# Finding the number of layers that gives CuI (P4/nmm) a chosen effective electron mass

Our goal is an effective electron mass of 0.35 mₑ for CuI (P4/nmm), within 0.01 mₑ, and the setting we can change is the number of layers. We find it by running r2SCAN+D3(BJ) calculations in VASP. Before we look for an answer, keep in mind that calculations can only be run at a fixed set of settings, namely 1, 2, 3 and 5 layers.

The search starts at 5 layers, where the result is 0.24 mₑ.

With 2 layers, the next run gives 0.29 mₑ. We chose this setting because the first run, made at one end of the range, gave a value that was too low, which leaves only the settings on one side.

That step helped, but the target is still ahead. We continue in the same direction to 1 layer, which gives 0.35 mₑ.

Because this is within the tolerance, the search is finished after three runs.